## Cd2As3I (C2/c): setting the band gap by biaxial strain in the (001) plane

The question is which biaxial strain in the (001) plane brings the band gap of Cd2As3I (C2/c) to 0.482 eV, within 0.010 eV. Calculations with PBEsol in VASP 6.6.1 answer it. Runs are possible only at 0, +1.5, +3 and +4.5 %.

Starting at +3 % yields 0.580 eV. Too high. A probe at +4.5 % is needed to find the direction. It yields 0.479 eV. The value falls inside the tolerance. The search took two runs in all.